This entry searches 10 crystals that contain aluminium for one with a formation energy of -0.159 eV/atom, within 0.030 eV/atom. Candidates are calculated one by one with PET-OMat-S in UPET.

Known mean nearest-neighbour distance, taken from earlier calculations, per candidate:

```
candidate          mean nearest-neighbour distance (Å)
NbAl6Mo (C2/m)                                    2.70
Al3GaPd2 (Fmm2)                                   2.62
Al5GaAs3N3 (P3m1)                                 2.10
Al5Sb3As2 (R3m)                                   2.58
Al5Co2Pt3 (Cmmm)                                  2.53
AlB2N3 (P3m1)                                     1.61
Al3GaSb4 (Amm2)                                   2.69
GaAlSb2 (Pmn2_1)                                  2.69
TiAl4Cu (P4/nmm)                                  2.59
Al4NiPtRu2 (R-3m)                                 2.54
```

Among crystals that contain aluminium, those with a larger mean nearest-neighbour distance mostly have a higher formation energy. The search uses this.

First candidate: Al5Sb3As2, with -0.246 eV/atom.

This is too low. The next candidate is Al3GaSb4, whose mean nearest-neighbour distance is larger, at 2.69 Å. It gives -0.144 eV/atom.

This is the one that was looked for, with the target of -0.159 eV/atom met.